**Crystals of four elements: screening by volume per atom**

The volume per atom of 11 crystals of four elements is calculated one candidate at a time, with LDA in CP2K, until one comes within 0.600 Å³ of 23.298 Å³.

The mean atomic mass of each candidate is already known and is listed below.

| candidate | mean atomic mass (u) |
|---|---|
| BiSbTe2S (R3m) | 123.6 |
| ZnCd2HgSe4 (Pm) | 100.8 |
| Al2GaInP4 (Pm) | 45.3 |
| BiSb3Te5Se (Cm) | 129.1 |
| Al6Sb2AsP3 (P3m1) | 47.8 |
| GeBi2Te2Se2 (R-3m) | 129.1 |
| SnPbTeSe (Pmm2) | 133.1 |
| Al4CoNi3Si4 (P2_1/m) | 37.9 |
| ZnGa2GeO6 (P-6m2) | 37.3 |
| MgCdSn2P4 (I-4) | 62.3 |
| AlSiGeO6 (P2) | 24.9 |

The choice was guided by a trend found in earlier results for crystals of four elements: where the mean atomic mass is higher, the volume per atom is mostly larger as well.

1. The first candidate is ZnCd2HgSe4, with a calculated volume per atom of 26.142 Å³.
2. This result is too high, so a crystal with a lower mean atomic mass is taken next: Al6Sb2AsP3, with 47.8 u. It gives 22.998 Å³.

As the result lies within the tolerance, the search ended with this crystal.